Picking one of the crystals of two elements by its refractive index

Among 9 crystals of two elements, I looked for one with a refractive index of 2.4 to within 0.1. The calculations were done with PBE+D3(BJ) in VASP, one candidate at a time. For reference, these are the minimum direct gaps of the candidates, known from earlier calculations:

```
candidate,structure,minimum direct gap (eV)
CdCl2,fluorite,2.440
ZnCl2,R-3m,4.298
SnF4,I4/mmm,3.307
KBr,CsCl type,4.370
BaCl2,P-62m,4.559
PbF4,I4/mmm,2.072
AuBr,I4_1/amd,1.753
SiS2,P4_2/nmc,1.925
BaI2,Pnma,3.288
```

Earlier results for crystals of two elements show that those with a larger minimum direct gap mostly have a lower refractive index, so I used that to guide the choice.

1. I started with CdCl2, which gave 2.1.
2. Too low, so the search moved to a smaller minimum direct gap. The next candidate, SiS2 with 1.925 eV, gave 2.3.

Since that is close enough to 2.4, this crystal is the one the search was meant to find, and the search ends after two runs.